For Al2O3 (R-3c), a density of 3.93 g/cm³ is wanted, within 0.01 g/cm³. The biaxial strain in the (0001) plane that gives it is found from PBE calculations in GPAW. Calculations can be carried out at -1.6, -0.8, 0, +0.8 and +1.6 %, and at no other settings.

A first run at +0.8 % gives 3.79 g/cm³. −0.8 % is chosen next. The reason is that the current value is too low and stretching a crystal usually lowers its density. The run at −0.8 % gives 3.88 g/cm³. The last two runs are joined by a straight line. It meets the target at about −1.69 %. At −1.6 %, the nearest setting, 3.93 g/cm³ is found. The target of 3.93 g/cm³ is therefore reached within the tolerance. The search stops here.